Choice of the strain along [110] under uniaxial stress for a prescribed band gap of GaAlSb2 (P-4m2)

The target is a band gap of 0.30 eV ± 0.01 eV for GaAlSb2 (P-4m2). The strain along [110] under uniaxial stress is varied and each setting is evaluated with PBE in VASP. Calculations are available only at the following settings: 0, +1, +2 and +3 %.

The search starts at +3 %, giving 0.19 eV.

With the first result, obtained at the end of the range, lying below the target, the remaining candidates all lie on one side. +1 % follows and yields 0.30 eV.

This agrees with the target within the tolerance. The search ends after two runs.